Calculations with PBEsol in the unnamed plane-wave code are used to determine the pressure at which InGeSbTe4 (I-4m2) has a change in volume per atom of -5.257 %, within 0.600 %. Runs can be carried out at 2, 4, 6 and 8 GPa, and at no other settings.

A first calculation is made at 6 GPa and gives -9.832 %. With the result below the target and no direction yet known, a second run at 2 GPa is needed. It gives -3.933 %. Since the results at 2 GPa and 6 GPa bracket the target, 4 GPa, which lies between them, is tried next and yields -7.135 %. The target -5.257 % falls between the results for 2 GPa and 4 GPa, which are adjacent settings. Both miss the tolerance. Closest: 2 GPa, at -3.933 %. A straight line between the two results crosses the target near 2.8 GPa.